This search goes through 11 crystals that contain germanium to find a formation energy of −1.8084 eV/atom, within 0.0700 eV/atom. We calculate the formation energy with SevenNet-l3i5 in SevenNet for one crystal at a time. The following table collects the volume per atom of the candidates, as earlier calculations give it.

```
candidate              volume per atom (Å³)
SrGeH2O4 (I-42d)                       11.7
Pd2Pt2Si3Ge (Pm)                       15.7
Ge2SnTe3 (P-3m1)                       29.0
Ir2SiGe (P2_1)                         14.9
Nb2GeC (P3m1)                          17.1
Ge5Pb3 (C222)                          24.8
TaNb3Ge4Bi2Sb2 (I4mm)                  20.1
TiGe2SnO6 (Pmm2)                       14.2
Si3GeSn2P8 (Pm)                        24.7
CuPtGe2 (Pnnm)                         16.8
In2CdGeO6 (P-6m2)                      13.6
```

Among crystals that contain germanium, a larger volume per atom mostly goes with a higher formation energy, as earlier results show. The search uses this to choose its candidates. The search starts with TiGe2SnO6, whose formation energy comes out as −1.6767 eV/atom. This is too high, so the next candidate has a smaller volume per atom: In2CdGeO6, with 13.6 Å³. It gives −1.3057 eV/atom. In2CdGeO6 does not follow the rule of thumb: its result lies further from the target, so more than the volume per atom matters. A smaller volume per atom should bring the value down, so we try SrGeH2O4 (11.7 Å³) and find −1.8395 eV/atom. SrGeH2O4 reaches −1.8395 eV/atom, close enough to −1.8084 eV/atom, and so ends the search after three runs.